This memo sets out a search among 10 crystals of space group C2/m for a band gap of 2.984 eV within 0.100 eV, calculating one candidate at a time with vdW-DF-C09 in SIESTA. The table below lists the mean nearest-neighbour distance of every candidate, as obtained in earlier calculations.

```
candidate  mean nearest-neighbour distance (Å)
ZrSi3O8                                 1.8155
InSbSe3                                 2.7864
Hf2Al2O7                                1.8314
NaN3                                    1.5151
TiPtSe2S2                               2.4679
Sr2ZrHfN4                               2.3419
HfPtSe2S2                               2.4981
AgBiCl4                                 2.7306
ZrPtSe2S2                               2.5068
Ni2Cu5                                  2.4811
```

The selection draws on earlier results for crystals of space group C2/m, in which a larger mean nearest-neighbour distance has mostly been accompanied by a smaller band gap.

1. NaN3 was calculated first and gives 3.881 eV.
2. Being too high, this points towards a larger mean nearest-neighbour distance. The candidate ZrSi3O8, with a mean nearest-neighbour distance of 1.8155 Å, gives 2.932 eV.

This is the crystal sought, and the search ends after two runs.